# Biaxial strain in the (0001) plane as a control on the volume per atom of TaW2N3 (P-6m2)

This section traces a search for the biaxial strain in the (0001) plane at which the volume per atom of TaW2N3 (P-6m2) equals 10.67 Å³, within 0.03 Å³, based on PBE calculations performed in ABINIT. It should be kept in mind that the calculations were restricted to -2, -1, 0, +1 and +2 %.

Starting at 0 %, the result is 10.54 Å³. The current value is too low, and the physics offers a clear guide here: stretching a crystal usually gives it more volume. Following this, the search turns to +1 %, where the value is 10.68 Å³. This meets the target of 10.67 Å³ within the tolerance, which concludes the search after two runs. To reach exactly 10.67 Å³, an interpolation between the runs suggests a setting of about +0.93 %.